A target density of 4.445 g/cm³, with a tolerance of 0.005 g/cm³, is set for Si3SnC4 (P-43m). The required strain along [111] under uniaxial stress is located by calculations with PBE in ABINIT. Runs are restricted to -1.6, -0.8, 0, +0.8 and +1.6 %.

At 0 %, a value of 4.417 g/cm³ is obtained in the first run.
The value obtained so far is too low. Since stretching a crystal usually lowers its density, -0.8 % was run next, and 4.444 g/cm³ was obtained.
The target of 4.445 g/cm³ is thereby met within the tolerance. No further runs are needed.